### Search among crystals of space group Imm2 for a target longitudinal speed of sound

A longitudinal speed of sound of 5.36 km/s, within 0.10 km/s, is the target of this search among 13 crystals of space group Imm2. For each candidate, the longitudinal speed of sound is obtained from a separate PET-OMat-S calculation in UPET.

For each candidate, the volume per atom obtained in earlier calculations is shown below.

<table>
<tr><th>candidate</th><th>volume per atom (Å³)</th></tr>
<tr><td>Cd5Se4S</td><td>29.1</td></tr>
<tr><td>Ga5P4N</td><td>18.8</td></tr>
<tr><td>TaNb2CN2</td><td>11.2</td></tr>
<tr><td>Si4GeSn5</td><td>28.2</td></tr>
<tr><td>LaNdAl2Si2</td><td>22.3</td></tr>
<tr><td>Ga2InSb3</td><td>32.1</td></tr>
<tr><td>Hf2TiNb2C2N3</td><td>11.3</td></tr>
<tr><td>Ta2V2Si7Ge</td><td>14.2</td></tr>
<tr><td>RhRu3</td><td>13.8</td></tr>
<tr><td>NbVN2</td><td>9.9</td></tr>
<tr><td>Nb3AsP2</td><td>16.7</td></tr>
<tr><td>Ti3MoN2</td><td>12.5</td></tr>
<tr><td>In2Se2S</td><td>30.2</td></tr>
</table>

Candidates are selected using a trend found in earlier results for crystals of space group Imm2: those with a larger volume per atom mostly have a lower longitudinal speed of sound.

For RhRu3, the first candidate, the calculated longitudinal speed of sound is 6.38 km/s.

The last result exceeds the target. A candidate with a larger volume per atom is therefore calculated: Ga5P4N (18.8 Å³), which yields 6.03 km/s.

Drawing a straight line through the last two points, the target should sit near a volume per atom of 28.4 Å³. Si4GeSn5 is nearest among those left, with 28.2 Å³, and comes out at 4.56 km/s.

From the last two results, a linear estimate points to a volume per atom of roughly 23.1 Å³. Among those left, LaNdAl2Si2 is closest with 22.3 Å³. It returns 5.57 km/s.

The search was ended at this stage. According to the guiding rule and the values computed so far, a volume per atom between 22.3 Å³ and 28.2 Å³ would be required. None of the untried candidates has a volume per atom in that range. The closest value, 5.57 km/s, was obtained for LaNdAl2Si2.